The density of Ti (hcp) depends on the biaxial strain in the (10-10) plane. We seek the setting that gives 4.75 g/cm³, within 0.01 g/cm³, using calculations with PBEsol in the unnamed plane-wave code. The admissible settings for a run are -2.4, -1.2, 0, +1.2 and +2.4 %. No other values can be treated.

A first calculation at +1.2 % gives a value of 4.69 g/cm³.

Because stretching a crystal usually lowers its density, a result that is too low tells us on which side of the current setting to look. The next run uses -1.2 % and yields 4.81 g/cm³.

Drawing a straight line through the two most recent points, we expect the target at roughly 0.0 %. The closest setting we can use is 0 %. It gives 4.75 g/cm³.

This value is close enough to 4.75 g/cm³, and the search is complete after three runs.

The table that follows records each of the preceding runs, listed in the order in which they were carried out.

| strain (%) | density (g/cm³) |
|---|---|
| 1.2 | 4.69 |
| -1.2 | 4.81 |
| 0 | 4.75 |